The band gap is to be 1.43 eV, within 0.05 eV, for one of 9 crystals of space group P-4m2 that contain phosphorus. Candidates are calculated singly with PBEsol, using the unnamed code. The candidates and their formation energies, as found in earlier calculations, are given in the table.

```
candidate,formation energy (eV/atom)
Ga3CuP2Te2,-0.2841
GaBP2,-0.2076
Ga3AsP2,-0.3716
GaIn3As2P2,-0.2196
Al2SbP,-0.2817
Ni2PBr,-0.1123
Al2GaInP4,-0.4312
AlBP2,-0.2506
In2SbP,-0.0924
```

For crystals of space group P-4m2 that contain phosphorus, earlier results show the band gap is mostly smaller where the formation energy is higher. That points the way.

First, AlBP2: 0.51 eV. Too low, so Ga3AsP2 is tried next, with its lower formation energy of -0.3716 eV/atom. Result: 1.24 eV. From the last two results, a straight line places the target at about -0.4031 eV/atom in formation energy. We take Al2GaInP4 (-0.4312 eV/atom) and obtain 1.46 eV. This crystal therefore meets the requirement, which ends the search.